Finding the biaxial strain in the (001) plane that gives HfTiO4 (Cmmm) a set strain normal to the plane

Task: find the biaxial strain in the (001) plane at which the strain normal to the plane of HfTiO4 (Cmmm) reaches 1.2 % within 0.1 %, using PBEsol calculations in GPAW 26.7.0. The calculations can be run at -1.6, -0.8, +0.8 and +1.6 % and at no other setting.

First, at −0.8 %, the result is 0.6 %.
Value too low. Since a crystal that is stretched in a plane usually gets thinner across it, next: −1.6 %, giving 1.1 %.
The target of 1.2 % is met within the tolerance, and the search stops here.